This section looks for the biaxial strain in the (0001) plane at which the Fermi velocity of TiTaSi2 (R-3m) is 4.536 ×10⁵ m/s, within 0.010 ×10⁵ m/s. All runs use r2SCAN in VASP. Before these calculations, all structures were relaxed with PBEsol. Calculations can be carried out only at the following settings: -3, -2, -1 and 0 %.

A first run at 0 % yields 4.442 ×10⁵ m/s. Because the opening run used the extreme setting and fell short of the target, the remaining options all lie on one side of it. Next in line is -1 %, with a result of 4.448 ×10⁵ m/s.

Since the last step was too small, the next run goes further, to -2 %, and gives 4.532 ×10⁵ m/s. Here the result falls within the tolerance, which concludes the search.